At which strain along a shortest lattice vector under uniaxial stress does the band gap of As2Se3 (single layer) reach 1.332 eV, within 0.008 eV? Calculations with LDA in GPAW answer the question. The calculations start from structures that had already been relaxed with PBEsol. Calculations are available only at -1.6, -0.8, 0, +0.8 and +1.6 %.

Starting at 0 %, the result is 1.349 eV.

The result lies above the target. Since one run cannot show the direction, a second one is made at −0.8 %. It yields 1.307 eV.

No available setting meets the target of 1.332 eV. Its value lies between the results for the neighbouring settings −0.8 % and 0 %, but both miss the tolerance. The nearest is 0 %, at 1.349 eV, and a linear interpolation places the target at about −0.32 %.